From 11 crystals of two elements, find one with a minimum direct gap of 3.6 eV, to within 0.1 eV. Candidates are calculated singly with PBE in PySCF 2.15.1. All structures come from an earlier relaxation with LDA, a different method.

Already available for every candidate is its mean atomic mass:

| candidate | structure | mean atomic mass (u) |
|---|---|---|
| TiO2 | Fd-3m | 26.6 |
| GeO2 | rutile | 34.9 |
| PbSe | rock salt | 143.1 |
| MgO | zinc blende | 20.2 |
| SnO2 | Fd-3m | 50.2 |
| K2O | antifluorite | 31.4 |
| SiO2 | rutile | 20.0 |
| In2Se3 | P6_1 | 93.3 |
| K2S | antifluorite | 36.8 |
| TiO2 | rutile | 26.6 |
| Ga2O3 | P-3m1 | 37.5 |

Since earlier results for crystals of two elements mostly pair a higher mean atomic mass with a smaller minimum direct gap, this trend directs the search.

For TiO2 (Fd-3m), the first candidate, the calculation gives 3.4 eV. To bring the value up, MgO is taken next, since its mean atomic mass is lower (20.2 u). The result is 3.6 eV. This is the crystal that was looked for, so the search ends here.